Setting the density of Au (fcc) with the pressure: a worked example

In this example we search for a value of the pressure. At that value, the density of Au (fcc) should be 19.578 g/cm³, give or take 0.040 g/cm³. We use PBEsol in the unnamed code for every run. Keep in mind that only a few settings are available. They are 0, 2, 4 and 8 GPa.

At 0 GPa, the first calculation yields 19.238 g/cm³. The current value is too low. Here the physics helps, since pressure raises the density. The next setting is therefore 2 GPa. It gives 19.454 g/cm³.

A straight line through the two latest points crosses the target at roughly 3.1 GPa. So we go to 4 GPa, the nearest setting. This gives 19.659 g/cm³. Between 2 GPa and 4 GPa there are no more settings to try. The target of 19.578 g/cm³ sits between their two results. Both results fall outside the tolerance. We report 4 GPa as the closest, with 19.659 g/cm³. A straight line through both results meets the target near 3.2 GPa.

The table below lists every run described above, in the order in which it was made.

```
pressure (GPa),density (g/cm³)
0,19.238
2,19.454
4,19.659
```